# Choice of biaxial strain in the (0001) plane for a target band gap of Ga4TeSe3 (P3m1)

The band gap of Ga4TeSe3 (P3m1) should reach 0.57 eV, within 0.02 eV. The biaxial strain in the (0001) plane needed for this is found by PBE+D3(BJ) calculations in GPAW. Results can be obtained for -0.5, 0, +0.5 and +1 %, but not for intermediate or other settings.

The run at +0.5 % comes first and gives 0.35 eV. The result falls short of the target, but one run cannot show the direction. A second run, at 0 %, yields 0.46 eV. A straight line through the last two runs reaches the target at about -0.50 %. The nearest available setting, -0.5 %, gives 0.57 eV. The result meets the target of 0.57 eV within tolerance, so the search stops here, after three runs.